Calculations (LDA, CP2K 2026.2) are used to find at which biaxial strain in the (010) plane the effective hole mass of GeSn3O8 (Pmmm) equals 1.672 mₑ, to within 0.005 mₑ. The calculations used structures previously relaxed with r2SCAN. No settings other than -1, -0.5, 0, +0.5 and +1 % can be run.

Starting at +0.5 %, a value of 1.646 mₑ is found. Below target. To learn the direction, 0 % is tried next: 1.621 mₑ. By a straight line through the two latest results, the target lies at about +1.02 %. The run at +1 %, nearest to it, gives 1.675 mₑ. The value is within the tolerance, and the search was stopped here, after three runs.